The formation energy of Sb2S3 (Pnma) as a function of share of Sb replaced by As: locating the target

For Sb2S3 (Pnma), we are looking for the share of Sb replaced by As that gives a formation energy of -0.36 eV/atom within 0.01 eV/atom. Each run is a PBE+D3(BJ) calculation in VASP 6.6.1. We can carry out the calculations at 0, 12.5, 50, 87.5 and 100 %, and at no other settings.

Starting from 87.5 %, we get -0.22 eV/atom. That is too high, and one run doesn't tell us which way to go, so we tried 50 % next. It gives -0.28 eV/atom. Following a straight line through the last two runs, the target should be near 0 %. At 0 %, the nearest setting available, we get -0.38 eV/atom. From the last two points, a straight line hits the target at roughly 10 %. The closest setting on offer is 12.5 %, with a result of -0.36 eV/atom. With that inside the tolerance, we can stop. The search used four runs altogether.